To find which of 13 crystals of three elements reaches a volume per atom of 14.115 Å³ within 0.400 Å³, the candidates are calculated one by one with PBE in VASP. The following table gives the known mean atomic mass of every candidate.

| candidate | structure | mean atomic mass (u) |
|---|---|---|
| Tb2Fe17C3 | R-3m | 59.2 |
| AlIn3O6 | R3 | 46.7 |
| TlW3O9 | P6mm | 69.2 |
| Dy6Zn4Ni13 | Im-3m | 86.9 |
| TiPtSi2 | Pmc2_1 | 74.8 |
| Mn2NiSi | F-43m | 49.2 |
| Cu8SbAs3 | Amm2 | 71.2 |
| NbW3O8 | P2/m | 64.4 |
| Ho3Al10Ni | Pmmm | 58.8 |
| In3Co20B6 | Fm-3m | 54.8 |
| Ga4AsP3 | P3m1 | 55.8 |
| TiTaSi4 | F222 | 56.9 |
| CsLiI2 | P-3m1 | 98.4 |

Within crystals of three elements, earlier results show that the volume per atom is mostly larger where the mean atomic mass is higher. This tendency guides the selection.

1. With NbW3O8 as the first candidate, the result is 11.482 Å³.
2. Next comes Cu8SbAs3, chosen for its higher mean atomic mass of 71.2 u because the last result was too low, and it yields 15.039 Å³.
3. Drawing a straight line through the last two results places the target near a mean atomic mass of 69.4 u. The closest remaining candidate is TlW3O9, with 69.2 u, which yields 14.338 Å³.

This crystal is therefore the one that was sought.